The question is which of 13 crystals that contain oxygen reaches a minimum direct gap of 2.872 eV, within 0.100 eV. I compute the candidates one by one with HSE06 in VASP 6.6.1.

The table gives the formation energy of each candidate, taken from earlier calculations.

```
candidate          formation energy (eV/atom)
Ba2ZrSnO6 (Fm-3m)                       −2.91
ScTaPb2O6 (I4/m)                        −2.45
CdSnO3 (R-3)                            −1.49
CaSn2O5 (C2/c)                          −2.00
BaScNbSnO6 (R3m)                        −2.81
MgScNO (P4/mmm)                         −2.41
Al2O3 (R-3c)                            −3.20
TiSiO4 (P2_1)                           −3.07
La2ScAlO6 (C2/m)                        −3.60
Sr6GeO8 (Fm-3m)                         −2.58
BaSnPbO4 (Cmc2_1)                       −1.86
Sr2NbAlO6 (Fm-3m)                       −3.15
SnSiO4 (F-43m)                          −2.12
```

Among crystals that contain oxygen, those with a higher formation energy have mostly shown a smaller minimum direct gap in earlier results. I relied on this when selecting candidates.

Starting with SnSiO4, I obtain a minimum direct gap of 5.005 eV.

Since the value is above the target, I choose BaSnPbO4, whose formation energy is higher at −1.86 eV/atom. Its result is 4.432 eV.

Too high, so next comes CdSnO3 with a higher formation energy of −1.49 eV/atom, giving 2.879 eV.

This is the crystal I was looking for.